# The formation energy of crystals of four elements and the search for a target value

This section describes a search among 15 crystals of four elements for a formation energy of -0.58 eV/atom, allowing 0.08 eV/atom. Candidates are calculated one at a time with PBEsol in Quantum ESPRESSO. We begin from the mean nearest-neighbour distance of the candidates, taken from earlier calculations and given in the table that follows.

| candidate | mean nearest-neighbour distance (Å) |
|---|---|
| Mn2NiAgSb2 (R3m) | 2.5474 |
| GeSnTeSe (P4mm) | 2.7761 |
| YSc2AlN4 (P4/mmm) | 2.0913 |
| TiCu2HgS4 (I-42m) | 2.3068 |
| GaIn2BiP2 (P3m1) | 2.5123 |
| MgZn2CdTe4 (Pm) | 2.6731 |
| Al2Ga2GeO8 (C2/m) | 1.8449 |
| Ga2InSb2As (P3m1) | 2.5871 |
| NbMo3Si3Ge (Pm) | 2.5126 |
| SiGeS3O (P1) | 1.9148 |
| Zr2Hf2CN2 (P2) | 2.2263 |
| Ga2CuPS2 (I-4m2) | 2.2955 |
| TiGe2SnO8 (Cmmm) | 1.9201 |
| Mg5PbSe3S3 (Cm) | 2.4998 |
| Y2Mn2S3O3 (P-4m2) | 2.1766 |

Earlier results for crystals of four elements show that those with a larger mean nearest-neighbour distance mostly have a higher formation energy. We use this to guide the choice among the candidates.

We begin with Mn2NiAgSb2, whose formation energy comes out at 0.08 eV/atom.

We are above the target, so a crystal with a smaller mean nearest-neighbour distance comes next. For Ga2CuPS2, with 2.2955 Å, the value is -0.53 eV/atom.

This is close enough to the target of -0.58 eV/atom, so this is the crystal we set out to find.